The question is at which biaxial strain in the (0001) plane the density of AlIn2AsP2 (P3m1) reaches 4.480 g/cm³, within 0.020 g/cm³. It is answered by calculations with PBE in VASP 6.6.1. At settings other than -3, -1.5, 0, +1.5 and +3 %, no runs could be done.

The search begins at 0 %, where the result is 4.282 g/cm³. It is known that stretching a crystal usually lowers its density. With the current value too low, the search therefore moves to −3 %, where the result is 4.476 g/cm³. The result therefore agrees with the target of 4.480 g/cm³ within the tolerance, and no further run is needed.